The question here is which biaxial strain in the (001) plane brings the band gap of Ga3AlN4 (Pm) to 2.382 eV, within 0.007 eV. We answer it with PBEsol calculations in VASP. Only -2.25, -1.5, -0.75 and 0 % are available as settings for the runs.

The search opens at -0.75 %, with a result of 2.436 eV. That lies above the target. To see which way to go, a second run is made at -2.25 %, and it gives 2.518 eV.

A straight line through the last two runs reaches the target at about +0.24 %. The nearest available setting is 0 %, which gives 2.384 eV. This meets the target of 2.382 eV within the tolerance, so no further runs are needed. In all, the search took three runs.